Picking out one of the crystals of space group P2/m by its band gap

Goal: find, among 12 crystals of space group P2/m, a crystal with a band gap of 4.59 eV, within 0.10 eV. We run PBE0@PBE in GPAW 26.7.0 on one candidate at a time. For the structures, we started from ones relaxed with PBE.

We start from the mean atomic mass of each candidate, which is already known:

```
candidate	mean atomic mass (u)
ZrSi2GeO8	29.0
Y4AsClO4	53.0
AlGaSnO5	36.9
Si3GeO8	23.7
ZnGaS2Cl	46.9
HfCd4SnO8	62.5
GaCdS2Cl	56.3
Y4N3F3	45.5
Si2GeSnO8	31.3
HfSi3O8	32.6
ZnCdPb6Se8	128.3
Y4P3F3	50.6
```

Here's a helpful pattern: among crystals of space group P2/m, the mean atomic mass and the band gap tend to move in opposite directions. A higher mean atomic mass mostly means a smaller band gap.

We begin with Y4N3F3 and get a band gap of 2.73 eV. Too low. Next is Si3GeO8, whose mean atomic mass is lower at 23.7 u, and it gives 6.27 eV. From a straight line through the last two results, the target sits at about 34.0 u in mean atomic mass. Nearest of the remaining candidates is HfSi3O8 (32.6 u), which gives 4.45 eV. The linear estimate from the last two results says mean atomic mass should be about 31.9 u. We take Si2GeSnO8, with 31.3 u, the closest left, and get 4.63 eV. We can stop here. Si2GeSnO8 has 4.63 eV, which meets the target of 4.59 eV, after four runs.